We want the share of Ge replaced by Sn at which GeS2 (I-42d) has a band gap of 3.23 eV, give or take 0.03 eV. I used HSE06 in VASP to find it. The crystal structures had been relaxed beforehand with r2SCAN, a different method from the one used here. Any run would have to use one of 0, 25, 50, 75 and 100 %.

Starting at 75 %, I got 3.14 eV. That is too low. One run doesn't show which way to go, so I made a second one at 50 %. It gives 3.28 eV. I ran out of settings to try. The target of 3.23 eV is bracketed by 50 % and 75 %, which sit next to each other. Neither result is close enough. The best available is 50 %, at 3.28 eV. Drawing a straight line between the two results, the target would fall at about 59 %.